This problem asks for the share of S replaced by Te that brings the lattice parameter c of InBiS3 (R3m) to 9.344 Å, within 0.060 Å. Each run is an SCAN+rVV10 calculation in VASP. Only the settings 0, 33.3, 50, 83.3 and 100 % are available for the runs.

The first run, at 83.3 %, gives 10.400 Å. The value is too high, and with only one run the direction is undetermined. The second run, at 100 %, gives 10.477 Å.

The result moved away from the target. The next run is therefore made at 33.3 %, on the other side, and gives 9.892 Å. The result moved toward the target without reaching it, so 0 %, further on, is tried next. The result is 9.372 Å. The result agrees with the target of 9.344 Å within the tolerance, so the search is complete after four runs.